Runs with WC in FLEUR are made on 10 crystals that contain cadmium, one candidate at a time, to find one with an effective electron mass of 0.17 mₑ to within 0.01 mₑ. Before these calculations, all structures were relaxed with PBEsol. Earlier calculations give the following values of band gap for the candidates.

```
candidate     structure  band gap (eV)
RbKCd2F6          Fm-3m          3.028
ZnIn4CdO8         F-43m          1.064
KCdP             P4/nmm          0.572
CdS         zinc blende          0.975
MgCd2HgTe4          I-4          0.648
Cd2TeSe           P-4m2          0.394
CdSe           wurtzite          0.515
ZnCdSeS             R3m          1.027
Be5CdSe6           P3m1          1.406
Zn2Cd2SeS3         P3m1          0.680
```

Among crystals that contain cadmium, a larger band gap has mostly gone with a larger effective electron mass in earlier results. The search uses this as a guide.

First up is Zn2Cd2SeS3, which gives 0.11 mₑ.

As the result is below the target, the next candidate should have a larger band gap. ZnCdSeS, at 1.027 eV, comes out at 0.10 mₑ.

With ZnCdSeS the value moved away from the target rather than towards it, which shows that band gap is not the whole story. The search continues. Since that is too low, ZnIn4CdO8 is run next for its larger band gap (1.064 eV). It gives 0.17 mₑ.

This crystal is the one sought, and the search ends.